# Adjusting share of Te replaced by Se to reach a chosen mean nearest-neighbour distance in AgTe3 (Im-3m)

Calculations with revPBE+D3(BJ) in CP2K were used to find the share of Te replaced by Se that brought the mean nearest-neighbour distance of AgTe3 (Im-3m) to 3.01 Å, within 0.01 Å. Only the settings 0, 33.3, 66.7 and 100 % were available for runs.

Run 1 was made at 66.7 % and gave 2.82 Å.

Too low. With only one point the direction was not known, so a second run followed at 0 %, giving 3.01 Å. The search ended here, since the result was inside the tolerance. Total: two runs.